You wanted to know at which biaxial strain in the (0001) plane ZrSnSe3S (P3m1) has a volume per atom of 24.032 Å³, to within 0.030 Å³. I ran CHGNet 0.3.0+D3(BJ) in the chgnet package at several settings to find out. Runs are possible at -1, 0, +1 and +2 % and at no setting in between.

The first run, at 0 %, gave 23.834 Å³.

With the current value too low, and given that stretching a crystal usually gives it more volume, the sensible next step was +2 %. It produced 24.197 Å³.

Drawing a straight line through the last two results puts the target near +1.1 %, so I went to the closest setting, +1 %, and got 24.038 Å³.

This lands close enough to the target of 24.032 Å³, and the search ended after three runs.

For reference, here are all of these runs in a table, in the order they were done.

```
strain (%)  volume per atom (Å³)
0                         23.834
2                         24.197
1                         24.038
```